Search for the biaxial strain in the (001) plane that brings the volume per atom of SiGe2SnO8 (P2/m) to 9.707 Å³, within 0.008 Å³. The values are calculated with PBEsol in Quantum ESPRESSO 7.5. The calculations can be done at -1, -0.5, 0, +0.5 and +1 % and at no other setting.

The search begins at 0 %, with a result of 9.663 Å³.

Because stretching a crystal usually gives it more volume and the current value is too low, the next setting to try is +0.5 %. This yields 9.705 Å³.

The target was 9.707 Å³. This result is within the tolerance, so the search ends.